The question was what biaxial strain in the (10-10) plane brings the strain normal to the plane of HfSiO4 (P-6m2) to 1.435 %, give or take 0.300 %. I searched for the answer with r2SCAN+D3(BJ)-ATM in the unnamed code. The settings available to me are -2, -1, +1 and +2 %, and nothing in between.

My first run, at -2 %, gave 2.626 %. The value so far was too high. Since a crystal that is stretched in a plane usually gets thinner across it, I knew which side to go to, and the next run at -1 % gave 1.309 %.

Close enough to the target, so I stopped here. From an interpolation between the runs, I'd put the point of exactly 1.435 % at roughly -1.10 %.